For LaHO (Fddd), the pressure is varied until the lattice parameter c reaches 11.46 Å within 0.01 Å. All runs use PBE in the unnamed code. Calculations can be performed at 0, 3, 6, 9 and 12 GPa only.

At 9 GPa, the first run yields 11.33 Å. The result is too low, and because pressure usually shortens the lattice parameters, the search moves to 3 GPa. This run gives 11.46 Å. That lies within the tolerance, which ends the search.